## Locating the wanted mean nearest-neighbour distance among crystals that contain silicon

Task: find which of 10 crystals that contain silicon has a mean nearest-neighbour distance of 2.667 Å, within 0.030 Å. The mean nearest-neighbour distance is calculated for one candidate at a time with PET-MAD-S 1.6 in UPET.

The mean atomic mass of each candidate is already known:

| candidate | mean atomic mass (u) |
|---|---|
| Ti3MoSi4 (Pm) | 43.99 |
| Si7Ge2Sn (R3m) | 46.06 |
| Si4Ge6SnPb (Pmm2) | 72.84 |
| Si3Sn2 (Cm) | 64.33 |
| HfMoSi (Pnma) | 100.84 |
| SrSi6N8 (Imm2) | 24.55 |
| Si2GeN4 (R3m) | 26.40 |
| ZrHfTa2Si2 (Fmm2) | 114.63 |
| WSiAs (P4/nmm) | 95.62 |
| TiNbSi (P3m1) | 56.29 |

For crystals that contain silicon, the mean nearest-neighbour distance is mostly larger where the mean atomic mass is higher, according to earlier results. The next candidate is chosen on this basis.

The first candidate is SrSi6N8, with a mean nearest-neighbour distance of 1.776 Å.

Too low. A candidate with a higher mean atomic mass is next, ZrHfTa2Si2 (114.63 u), which gives 2.661 Å.

This is the crystal being looked for. The search ends after two runs.